# Adjusting biaxial strain in the (0001) plane to reach a target volume per atom for PtSn (NiAs type)

Which biaxial strain in the (0001) plane gives PtSn (NiAs type) a volume per atom of 20.040 Å³, within 0.040 Å³? Each run is a PBEsol calculation in VASP 6.6.1. Calculations can be done at -3.6, -2.4, -1.2 and 0 % only.

At -1.2 % the calculation gives 19.712 Å³.

Current value: too low. It is known that stretching a crystal usually gives it more volume. This points to 0 % as the next setting, and it gives 20.042 Å³.

This meets the target within the tolerance, and no further runs are needed.

By interpolation, 20.040 Å³ exactly would fall at about -0.01 %.